Goal: the biaxial strain in the (001) plane at which the mean nearest-neighbour distance of CdF2 (fluorite) reaches 2.3429 Å, within 0.0020 Å. Calculations with PBEsol in Quantum ESPRESSO answer this. At present, runs can be done only at -1.6, -0.8, 0, +0.8 and +1.6 %.

The first run, at -1.6 %, gives 2.3209 Å.

It is known that stretching a crystal usually moves its atoms apart. With the value too low, the next setting is -0.8 %, and it gives 2.3279 Å.

A linear estimate from the last two runs puts the target near +0.91 %. We run at +0.8 %, the closest available setting, and get 2.3430 Å.

This is within tolerance of the target, so the search ends.